Task: find which of 11 crystals that contain carbon has a shear modulus of 131.52 GPa, within 5.00 GPa. Shear modulus is calculated one candidate at a time with PET-OMAD-S in UPET. The candidates and their volumes per atom, from earlier calculations:

| candidate | structure | volume per atom (Å³) |
|---|---|---|
| SiGe2C | P-4m2 | 16.3 |
| HfTaNbC3 | I4mm | 11.3 |
| Ge7C | P-43m | 19.6 |
| ZrHf4NbC2N4 | Amm2 | 11.6 |
| Si3SnC4 | P-43m | 11.6 |
| Si2SnC3 | Cmc2_1 | 11.9 |
| Al2CS | P3m1 | 15.4 |
| Nb4W2C3 | C2/m | 13.3 |
| Nb4VC5 | R-3m | 10.6 |
| LiGaC | P6_3/mmc | 12.3 |
| Si3Ge2Sn3C4 | Cm | 16.0 |

For crystals that contain carbon, earlier results link a larger volume per atom to a lower shear modulus in most cases. This trend guides which candidate comes next. First run: SiGe2C, giving 65.56 GPa. LiGaC follows, chosen for its smaller volume per atom of 12.3 Å³. Result: 45.46 GPa. LiGaC does not follow the rule of thumb. Its result moved away from the target, so volume per atom alone does not decide. To raise the value, Nb4VC5 (volume per atom 10.6 Å³, so smaller) is tried: 150.17 GPa. The last two results, joined by a straight line, point to a volume per atom of about 10.9 Å³. Next is HfTaNbC3 (11.3 Å³): 159.98 GPa. For HfTaNbC3, the result departs from the target despite its volume per atom. The search goes on. Si2SnC3 follows, chosen for its larger volume per atom of 11.9 Å³. Result: 134.76 GPa. The result lies within the tolerance, so the search stops at this crystal.